The task is to find the strain along [001] under uniaxial stress that brings the band gap of BaSnO3 (cubic perovskite) to 1.576 eV, within 0.009 eV, with G0W0@PBE calculations in VASP. Before these calculations, the structures were relaxed with PBE. No settings other than -1.5, -1, -0.5 and 0 % were accessible to the calculations.

A first calculation at −0.5 % gives 1.510 eV. With the value too low and only one run so far, a second run at −1 % is needed. It yields 1.556 eV. The step moved toward the target without reaching it. Going further, to −1.5 %, gives 1.603 eV. Between the neighbouring settings −1.5 % and −1 % the value passes through the target of 1.576 eV, but neither result is within the tolerance. Of the two, −1 % comes closest, with 1.556 eV. Interpolating linearly, the target would be reached near −1.21 %.